Using CHGNet 0.3.0 in the chgnet package, we look for the pressure that brings the density of PbZrO3 (cubic perovskite) to 8.14 g/cm³, within 0.03 g/cm³. Here the calculation accepts only a few settings, namely 0, 4, 8 and 12 GPa.

Our first setting is 0 GPa. It gives 7.70 g/cm³. So far the result is too low. We know that pressure raises the density. This points us to 4 GPa, and the run there gives 7.89 g/cm³. A straight line through the last two runs reaches the target at about 9.3 GPa. The nearest available setting is 8 GPa, which gives 8.06 g/cm³. We are moving toward the target, but too slowly. A run further on, at 12 GPa, gives 8.19 g/cm³. No available setting meets the tolerance. The target of 8.14 g/cm³ falls between 8 GPa and 12 GPa, of which 12 GPa comes closer with 8.19 g/cm³. Interpolating linearly between them, we expect the target at roughly 10.5 GPa.

Here are all the runs from this section, in the order we carried them out.

```
pressure (GPa)  density (g/cm³)
0                          7.70
4                          7.89
8                          8.06
12                         8.19
```